### Finding the strain along [100] under uniaxial stress that gives W2MoSi6 (C222) the wanted volume per atom

What we want is the strain along [100] under uniaxial stress at which W2MoSi6 (C222) has a volume per atom of 13.89 Å³, give or take 0.03 Å³. To find it, we run PBE calculations in CP2K. The runs available to us cover 0, +1.5, +3 and +4.5 %, and nothing in between.

Starting with 0 %, the result is 13.58 Å³. With the value too low, and given that stretching a crystal usually gives it more volume, the next setting to try is +1.5 %. It gives 13.70 Å³. From a linear estimate based on the last two runs, the target should be near +3.9 %, so the next run is at +4.5 %, the nearest available, giving 13.97 Å³. A linear estimate from the last two runs points to about +3.6 %. Taking the nearest available setting, +3 %, we get 13.84 Å³. No available setting works. The target of 13.89 Å³ lies between the results for +3 % and +4.5 %, two neighbouring settings, yet both miss the tolerance. Of the two, +3 % is closest with 13.84 Å³. Drawing a line between them, we would hit the target near +3.6 %.